At which biaxial strain in the (11-20) plane does Zn3Cd2Te2S3 (R3m) reach a strain normal to the plane of 0.922 %, to within 0.200 %? This is settled by CHGNet 0.3.0+D3(BJ) calculations run in the chgnet package. Available settings for the runs: -1, -0.5, +0.5 and +1 %, and no others.

A first run is made at −1 % and gives 1.447 %.

With the value too high and the fact that a crystal that is stretched in a plane usually gets thinner across it, −0.5 % is the next setting to run. It yields 0.862 %.

That is within tolerance, so the search stops here.